### Crystals of space group Pna2_1: selection by minimum direct gap

Using HSE06@PBE in GPAW, the minimum direct gap is calculated for candidates from a set of 10 crystals of space group Pna2_1, one after another, until one reaches 3.8 eV within 0.2 eV. Before these calculations, the structures had been relaxed with PBE. The mean atomic mass of each candidate is already known and is listed in the table below.

```
candidate  mean atomic mass (u)
MgSiAs2                    50.6
MgGeN2                     31.2
NaAlO2                     20.5
CdSb2                     118.6
CdAs2                      87.4
CdP2                       58.1
MgSiN2                     20.1
LiP5                       27.0
LiGaO2                     27.2
SiO2                       20.0
```

Among crystals of space group Pna2_1, a higher mean atomic mass has mostly gone with a smaller minimum direct gap in earlier results, and the search makes use of this.

The search begins with CdAs2, and the calculation gives 1.3 eV.

The value falls short of the target. The next choice is CdP2, which has a lower mean atomic mass of 58.1 u, and the calculation gives 2.3 eV.

The result lies below the target, so the search turns to MgGeN2, whose mean atomic mass of 31.2 u is lower. Its calculated value is 3.9 eV.

This is close enough to the target of 3.8 eV, and the search among the crystals ends here.